Tuning the minimum direct gap of Sb2Te3 (R-3m) through the shear strain between [11-20] and [1-100]

The aim of this part of the work was to locate the shear strain between [11-20] and [1-100] for which the minimum direct gap of Sb2Te3 (R-3m) equals 0.36 eV within a tolerance of 0.01 eV. The calculations were carried out with HSE06+D3 in VASP. Since runs are possible only at 0, +1.2, +2.4 and +3.6 %, the answer is restricted to these values.

The search started from 0 %, which gives a value of 0.38 eV. With the first run at the edge of the range giving too high a value, the search could continue in one direction only, and the run at +2.4 % then gave 0.31 eV.

A straight line through the last two results reaches the target at about +0.7 %. The nearest available setting is +1.2 %, which gives 0.36 eV. This is close enough to the target of 0.36 eV to fall within the tolerance, which ended the search.